**SiGeN2O (P2_1): thickness of a film with (100) faces required for a target band gap**

At which thickness of a film with (100) faces does the band gap of SiGeN2O (P2_1) come to 3.113 eV, within 0.020 eV? This is determined with PBE in CP2K. Structural relaxation was carried out beforehand with PBEsol. Calculations are available only at 4.8, 9.6, 14.4 and 19.2 Å.

A first run at 4.8 Å gives 2.798 eV. The first run, at the limit of the available settings, gave too low a value. Only the settings on one side are left, and 9.6 Å is tried next: 2.942 eV. The step was in the right direction but too short. Going further, to 14.4 Å, gives 3.061 eV. The result moved toward the target without reaching it, so we continue to 19.2 Å, which gives 3.101 eV. This meets the target within tolerance, which ends the search.